Which of the 12 crystals that contain sodium reaches a band gap of 4.5 eV, within 0.1 eV? To answer this, HSE06@PBE calculations in GPAW 26.7.0 are run for one candidate at a time. The crystal structures had been relaxed with r2SCAN before these calculations.

For every candidate, the known mean atomic mass is given in the following table.

```
candidate           structure  mean atomic mass (u)
NaLiNb2O6                  R3                  31.2
Na2SrPbS4               I-42m                  58.6
KNaLi6Pb2O8                P1                  35.9
Na6ZnSe4               P6_3mc                  47.2
NaGeI3       cubic perovskite                  95.3
K3NaTe2O8               P-3m1                  37.4
NaLi3PbO4                 P-1                  35.0
Na3PN2O6                 Imm2                  18.7
KNaSe            half-Heusler                  47.0
Na2Te            antifluorite                  57.9
NaBiO3                    R-3                  56.0
NaLaZr2O6                Pmma                  44.0
```

Among crystals that contain sodium, a higher mean atomic mass has mostly gone with a smaller band gap in earlier results. The choice of candidates follows this trend. The search opens with NaBiO3, which gives 2.7 eV. The value lies below the target, so the search turns to a lower mean atomic mass and takes NaLiNb2O6, at 31.2 u. This gives 5.2 eV. Linear estimation from the last two results suggests a mean atomic mass of about 38.1 u. With 37.4 u, K3NaTe2O8 is the nearest candidate left. It yields 4.5 eV. Here the search stops, since this crystal meets the target within the tolerance.